Finding the share of O replaced by Se that gives GeO2 (P3_121) a chosen mean nearest-neighbour distance

For GeO2 (P3_121), the mean nearest-neighbour distance depends on share of O replaced by Se. Which value gives 2.178 Å, within 0.030 Å? HSE06 calculations in the unnamed plane-wave code decide. For this search, the available settings are 0, 66.7, 83.3 and 100 %. Values in between cannot be calculated.

The first run, at 0 %, gives 1.739 Å.

The first run used the setting at one end of the range. Its result was too low. Only settings on one side remain, so 66.7 % comes next. It gives 2.035 Å.

Next comes a linear estimate. The last two runs point to about 99 %. At 100 %, the closest setting, the result is 2.376 Å.

The linear estimate from the last two runs is 81 %. Nearest to that is 83.3 %, which gives 2.174 Å.

That is close enough to 2.178 Å. The search stops after four runs.